Calculations with HSE12s, carried out in the unnamed code, were used to determine the share of C replaced by F at which the density of states near the Fermi level of HfC (rock salt) equals 0.113 states/eV per atom within 0.004 states/eV per atom. The search is restricted to the computed settings, namely 0, 3.7, 6.25 and 12.5 %.

The first run, at 3.7 %, gives 0.121 states/eV per atom.

The value is too high, and a single point does not indicate the direction of change. A second run at 0 % gives 0.103 states/eV per atom. Between the adjacent settings 0 % and 3.7 % the result passes 0.113 states/eV per atom, but neither setting gives a value within the tolerance. The best available is 3.7 %, which gives 0.121 states/eV per atom. Interpolating linearly between the two suggests that the target would be reached near 2.1 %.